Calculations with PBE in the unnamed code are used to identify which of 13 films that contain silicon reaches a work function of 4.60 eV, within 0.02 eV, by taking the candidates one at a time. Before the search begins, it helps to recall the mean nearest-neighbour distance of each candidate, which earlier calculations have already provided. These values are given in the following table.

| candidate | crystal structure | film | mean nearest-neighbour distance (Å) |
|---|---|---|---|
| NiPtSi2(010) | Pmc2_1 | 11.7 Å | 2.3347 |
| NiMoSi(110) | half-Heusler | 5.9 Å | 2.3768 |
| TiWSi2(010) | – | 8 Å, W at the surface | 2.6354 |
| Si2GeSn(110) | P4/mmm | 8.2 Å | 2.6165 |
| Ni3W2Si(10-10) | P6_3/mmc | 4.1 Å | 2.3609 |
| Ir3Si2C(100) | – | 8 Å, C at the surface | 2.2027 |
| Co2Si(100) | Pnma | 4.9 Å | 2.2974 |
| WMoSi4(100) | C2/m | 8.1 Å | 2.5623 |
| CoPtSi4(11-20) | R-3m | 5.9 Å | 2.3117 |
| CuWSi(0001) | – | 9 Å, Cu at the surface | 2.5195 |
| ZrSi2(001) | Cmcm | 7.4 Å | 2.5261 |
| MnAlNiSi(110) | F-43m | 8.0 Å | 2.4077 |
| TiSiGe(001) | C2/c | 4.4 Å | 2.5285 |

Earlier results for films that contain silicon show that those with a larger mean nearest-neighbour distance mostly have a smaller work function. This trend guides the choice of which candidate to try next.

For the first candidate, CoPtSi4(11-20), the work function is found to be 4.87 eV. Since the value lies above the target, we turn to a crystal with a larger mean nearest-neighbour distance, namely MnAlNiSi(110) with 2.4077 Å, and obtain 4.59 eV. This crystal is therefore the one the search was looking for.